Target: a strain normal to the plane of −0.75 % ± 0.20 % for Cu2SnS3 (Cc). Setting varied: biaxial strain in the (001) plane. Method: PBEsol in GPAW 26.7.0. Runs are available only at -2, -1, +1 and +2 %.

A first calculation at +2 % yields −1.57 %.

Because a crystal that is stretched in a plane usually gets thinner across it, a value that is too low calls for a move toward +1 %. That run gives −0.80 %.

This meets the target of −0.75 % within the allowed deviation. No further runs are needed.